The linear thermal expansion coefficient at 300 K of MgAg (CsCl type) is to be brought to 12.2 ×10⁻⁶/K, within 0.4 ×10⁻⁶/K, by adjusting the pressure. Each setting is calculated with PBEsol using VASP. Calculations are available only at the following settings: 0, 2.5, 5 and 10 GPa.

The first setting tried is 0 GPa, and the value there is 20.6 ×10⁻⁶/K. With the first value too high at an end of the available range, all remaining settings lie on one side of it. Next comes 2.5 GPa, at which the result is 17.4 ×10⁻⁶/K.

On a straight line through the two latest runs, the target falls at about 6.6 GPa. At 5 GPa, the nearest setting, the value is 15.2 ×10⁻⁶/K. A linear estimate from the last two runs puts the target at about 8.4 GPa. The closest setting available is 10 GPa, and it gives 12.3 ×10⁻⁶/K. That is close enough to 12.2 ×10⁻⁶/K, and no further runs are made. In total four runs were needed.